This brief searches 9 crystals of space group C2/c for a minimum direct gap of 0.830 eV within 0.200 eV. Candidates are calculated one by one with r2SCAN in VASP. The geometries used were relaxed with PBEsol in advance. The mean atomic mass of each candidate is already known and is listed below.

<table>
<tr><th>candidate</th><th>mean atomic mass (u)</th></tr>
<tr><td>YTaO4</td><td>56</td></tr>
<tr><td>KFeSe2</td><td>63</td></tr>
<tr><td>CaTiSiO5</td><td>25</td></tr>
<tr><td>RbLiF2</td><td>33</td></tr>
<tr><td>FeAs4</td><td>71</td></tr>
<tr><td>LaB3O6</td><td>27</td></tr>
<tr><td>AlCuW2O8</td><td>49</td></tr>
<tr><td>Zn2Te3O8</td><td>49</td></tr>
<tr><td>Li2CO3</td><td>12</td></tr>
</table>

Earlier results suggest that, within crystals of space group C2/c, the minimum direct gap is mostly smaller where the mean atomic mass is higher. This informs the next choice.

1. Candidate one is Zn2Te3O8: 3.692 eV.
2. That is too high. The next candidate has a higher mean atomic mass: KFeSe2 (63 u), which gives 1.059 eV.
3. By a linear estimate, the target corresponds to a mean atomic mass of about 64 u. Of the remaining candidates, FeAs4 is closest at 71 u. Its result is 0.704 eV.

The search ends with this crystal, which meets the target after three runs.